Calculations at the PET-OMat-S level in UPET are used here to find, one by one, which of 10 crystals that contain tin has a maximum zone-centre phonon frequency without LO shift of 495 cm⁻¹, within 20 cm⁻¹.

Each candidate's bulk modulus, taken from earlier calculations, appears in the following table.

```
candidate              bulk modulus (GPa)
MgAgSn (half-Heusler)                  53
GeSnS2 (P4/mmm)                        51
Ti6SiSnB (P-6)                        131
BeAg2SnS4 (I-4)                        60
Si9Sn (R3m)                            77
In2NiSnO6 (P-6m2)                     150
Zn4Si2GeSnN8 (P1)                     163
EuSnN2 (P3m1)                          83
Si2Ge7Sn3 (Cm)                         52
Ni3CuAu2Sn6 (P-3m1)                    92
```

Guiding the choice is a rule from earlier results for crystals that contain tin: a higher bulk modulus mostly comes with a higher maximum zone-centre phonon frequency without LO shift.

For the first candidate, EuSnN2, the maximum zone-centre phonon frequency without LO shift comes out at 577 cm⁻¹. Since the result is above the target, BeAg2SnS4 is chosen next for its lower bulk modulus of 60 GPa. Its result is 492 cm⁻¹. After two runs, BeAg2SnS4 gives 492 cm⁻¹, which is close enough to 495 cm⁻¹.